**Biaxial strain in the (001) plane as a control parameter for the minimum direct gap of ZnS (zinc blende)**

For ZnS (zinc blende), the biaxial strain in the (001) plane is sought at which the minimum direct gap comes to 3.301 eV, with a tolerance of 0.010 eV. Each run is an HSE06@PBE calculation in GPAW 26.7.0. The geometries had been optimized with PBEsol prior to the calculations reported here. Calculations are available only at -1.2, 0, +1.2 and +2.4 %.

The first run, at 0 %, gives 3.418 eV. A value above the target after one run leaves the direction open, so the next run is placed at +2.4 %. The result is 3.200 eV. A linear estimate from the last two runs places the target near +1.3 %. The closest setting that can be used is +1.2 %, and it yields 3.306 eV. This lies within the tolerance, and the search ends after three runs.